### Adjustment of pressure to meet a volume per atom specification for ZrTi2SnO8 (Pmm2)

The task is to locate the pressure at which ZrTi2SnO8 (Pmm2) reaches a volume per atom of 11.02 Å³, with a tolerance of 0.03 Å³. Calculations were done with PW91 in SIESTA 5.4.2. Only the following settings can be checked: 0, 3, 6 and 9 GPa.

A first calculation at 3 GPa returns 10.78 Å³. The value so far is too low. Since pressure lowers the volume per atom, the next run moves to 0 GPa, which gives 11.01 Å³. The result meets the target (11.02 Å³) within tolerance. Search complete.